**Which strain along [001] under uniaxial stress gives In4CuAg (I422) the wanted volume per atom**

For In4CuAg (I422), the strain along [001] under uniaxial stress is varied until the volume per atom reaches 20.62 Å³, within 0.01 Å³. Each value comes from r2SCAN+D3(BJ) in the unnamed code. Runs are restricted to 0, +1, +2 and +3 %, and no other settings can be requested.

The first run, at +1 %, gives 20.53 Å³. The current result is too low, and stretching a crystal usually gives it more volume. The search therefore moves to +2 % and obtains 20.58 Å³. From a linear estimate the target lies at about +2.8 %. Running at the nearest setting, +3 %, yields 20.61 Å³. That is close enough to the target of 20.62 Å³, and no further runs are needed.